### Adjusting the share of Ti replaced by Sc to give TiB2 (P6/mmm) a chosen entropy at 298 K

For TiB2 (P6/mmm), the task is to find the share of Ti replaced by Sc at which the entropy at 298 K comes to 9.9 J/(K·mol of atoms), give or take 0.2 J/(K·mol of atoms). The runs were done with PBEsol in VASP 6.6.1. Since the calculations can only be done at 0, 33.3, 66.7 and 100 %, the question really comes down to which of these settings gets closest.

At 100 %, the starting point, the result is 11.0 J/(K·mol of atoms). Starting at an extreme setting has a useful consequence here: the value was too high, so every remaining candidate lies on the same side. The next run used 33.3 % and returned 9.6 J/(K·mol of atoms). With the target somewhere between 33.3 % and 100 %, the obvious next setting is 66.7 %. The result is 10.4 J/(K·mol of atoms). Neither 33.3 % nor 66.7 % gives a value within the tolerance, although the target of 9.9 J/(K·mol of atoms) lies between their results and they are adjacent settings. The closest is 33.3 %, with 9.6 J/(K·mol of atoms). A linear estimate places the target at about 46 %.